Which of 11 crystals that contain nitrogen has an effective electron mass of 0.346 mₑ, within 0.020 mₑ? We calculate the effective electron mass for one candidate at a time, with PBEsol in VASP 6.6.1.

Here is the minimum direct gap of each candidate, as found in earlier calculations.

```
candidate          minimum direct gap (eV)
AlIn3N4 (R-3m)                         0.9
Y2InN3 (Immm)                          1.6
AlB3P2N2 (Cm)                          0.7
Al2BN3 (P6_3mc)                        4.5
Al4SeCN2 (I-42m)                       0.4
SiC2N4 (Pn-3m)                         4.2
YScAl2N4 (P4/mmm)                      0.4
Y3ScAl2N6 (Pmmm)                       0.4
HfSi2N4 (Imma)                         0.5
Sn3N4 (Fd-3m)                          0.5
Y2ScAlN4 (Cmmm)                        0.3
```

Earlier results show a rule for crystals that contain nitrogen: if the minimum direct gap is larger, the effective electron mass is mostly larger too. The choice follows this rule. First comes YScAl2N4: 0.263 mₑ. Since the value is too low, the next candidate has a larger minimum direct gap: AlIn3N4 with 0.9 eV, giving 0.120 mₑ. The rule of thumb fails for AlIn3N4: its result moved away from the target. The minimum direct gap is not the whole story, so we go on. Since the value is too low, the next candidate has a larger minimum direct gap: SiC2N4 with 4.2 eV, giving 1.225 mₑ. Fitting a straight line to the last two points suggests a minimum direct gap of about 1.6 eV. The candidate closest to that is Y2InN3 (1.6 eV): 0.365 mₑ. This crystal meets the target within the tolerance, and the search ends after four runs.